At which isotropic strain does the shortest interatomic distance of Ag (fcc) come to 2.98 Å, within 0.01 Å? The question was answered with PBEsol calculations carried out in the unnamed code. Runs are available at -4.58, -3.66, 0 and +3.79 % and at no other settings, which means the setting in question can only be one of these.

A first calculation at 0 % yields 2.87 Å.

It is known that stretching the lattice lengthens the bonds. With the current value too low, this pointed the search toward +3.79 %, and the run there gave 2.98 Å. This lies within the tolerance, so the search ends here after two runs.